### Finding the biaxial strain in the (0001) plane that gives ScInCu2O4 (P-3m1) a chosen density

This section describes a search for the biaxial strain in the (0001) plane that brings the density of ScInCu2O4 (P-3m1) to 5.72 g/cm³, within a tolerance of 0.02 g/cm³. All runs used PBEsol in Quantum ESPRESSO. Runs could be performed only at -3, -1.5, 0, +1.5 and +3 %.

The search begins at 0 %, with a result of 5.59 g/cm³. At this point the value is too low. It is known that stretching a crystal usually lowers its density. Following this, we chose −1.5 %, which gives 5.72 g/cm³. That result lies within the tolerance, so the search stops after two runs.